## Finding a crystal with a set Young's modulus among crystals of four elements

Which of 14 crystals of four elements had a Young's modulus of 196.2 GPa, within 8.0 GPa? We calculated one candidate after another with MACE-MPA-0 in MACE 0.3.16. The table below lists the volume per atom of each candidate from earlier calculations.

| candidate | volume per atom (Å³) |
|---|---|
| ZnAu2Sn2Pb (R3m) | 25.172 |
| Cs2GaAuI6 (P4/mmm) | 41.558 |
| AlCoCuRu (P4mm) | 12.497 |
| HfZn4SiO8 (I-4) | 12.915 |
| Hf2SiGeO8 (P2/c) | 11.430 |
| SrMnPbBi (I4/mmm) | 30.111 |
| Al4Ga2As5P (P3m1) | 23.097 |
| Zr8Al2C3N3 (P-3m1) | 14.774 |
| Mn2Fe2Ni3Pd (Pmmm) | 12.375 |
| CaRu2PbO6 (Imm2) | 12.345 |
| MgMn2GaNi4 (R-3m) | 12.685 |
| TiRuWN3 (Pm) | 10.120 |
| YAl3Ga2N6 (Cm) | 12.049 |
| ZnCu2GeTe4 (Ama2) | 28.337 |

For crystals of four elements, a larger volume per atom had mostly come with a lower Young's modulus in earlier results, so the search followed that trend.

For the first candidate, Mn2Fe2Ni3Pd, the Young's modulus came out as 206.6 GPa.

The value exceeded the target, so we moved to a larger volume per atom and took HfZn4SiO8 (12.915 Å³), which gave 76.0 GPa.

The value fell short of the target, so we moved to a smaller volume per atom and took AlCoCuRu (12.497 Å³), which gave 199.2 GPa.

That matched the target of 196.2 GPa, so the search stopped after three runs.